## Setting the maximum instantaneous d-shell moment of Mn3Ge (Cu3Au type) by varying the biaxial strain in the (111) plane

The aim here is to find the biaxial strain in the (111) plane at which the maximum instantaneous d-shell moment of Mn3Ge (Cu3Au type) comes to 3.274 μB, within 0.010 μB. Each step is a PBEsol+DMFT calculation run in w2dynamics 1.1.5 on the bands of Quantum ESPRESSO 7.5. Note for reference: the atomic positions and cells were relaxed with r2SCAN before these calculations were run. The calculations assume a paramagnet at 600 K. Calculations are available only at -0.8, 0, +0.8 and +1.6 %, so the answer has to be one of these settings.

The search opens with a run at 0 %, which gives 3.205 μB.

The value is below the target. With only one point we cannot tell the direction, so we try −0.8 % as well, which gives 3.155 μB.

Drawing a straight line through the last two results, we expect the target near +1.10 %. We therefore run at +0.8 %, the closest available setting, and obtain 3.256 μB.

We are closer but not there yet. Going further, to +1.6 %, yields 3.304 μB.

The results for the adjacent settings +0.8 % and +1.6 % straddle 3.274 μB, and neither is close enough. Of the two, +0.8 % is nearer, giving 3.256 μB. Drawing a straight line between the two results, one would expect to reach the target at about +1.10 %.